A search of crystals of space group P3m1 for a prescribed density

For 14 crystals of space group P3m1, the density is not yet known. The crystal that reaches 3.895 g/cm³, within 0.200 g/cm³, is located by calculating the candidates successively with LAK in VASP 6.6.1. Known in advance for all candidates is the mean atomic mass, as listed here:

```
candidate   mean atomic mass (u)
MgCdSe2                       74
Si5Ge7                        54
Zn2SeS                        60
Al6SbAs3N2                    45
GaAlAs2                       62
ScInN2                        47
Si2Ge                         43
ZnHg3Se2S2                   111
ZnPb3Se2S2                   114
HfSiC2                        58
Ge2Pb3C                      130
GaBPN                         31
AlGa5Sb6                      92
Mg2SeS                        40
```

Earlier results for crystals of space group P3m1 show that those with a higher mean atomic mass mostly have a higher density. This guides the choice of candidates.

The first candidate is Mg2SeS, for which the density comes out as 2.700 g/cm³.

Being too low, this result points to a crystal with a higher mean atomic mass. The choice falls on GaAlAs2 (62 u), which yields 4.310 g/cm³.

This is too high, so a crystal with a lower mean atomic mass is taken next: Si5Ge7, whose mean atomic mass is 54 u. It gives 3.995 g/cm³.

The search thus ends with this crystal, whose value matches the target of 3.895 g/cm³ within the tolerance.